Adjusting biaxial strain in the (0001) plane to reach a chosen mean nearest-neighbour distance in HfTiTe2Se2 (P3m1)

Goal for HfTiTe2Se2 (P3m1): find the biaxial strain in the (0001) plane that gives a mean nearest-neighbour distance of 2.686 Å, to within 0.001 Å. Runs are done in CP2K at the rev-vdW-DF2 level. Calculations are limited to -1.5, -1, -0.5 and 0 %.

First run at 0 %: 2.697 Å. So far the value is too high. Known from physics: stretching a crystal usually moves its atoms apart. Next run uses -1 % and gives 2.690 Å.

On a linear estimate the target lies at about -1.57 %. The closest setting that can be run is -1.5 %: 2.686 Å. Close enough to 2.686 Å. Stopped after three runs.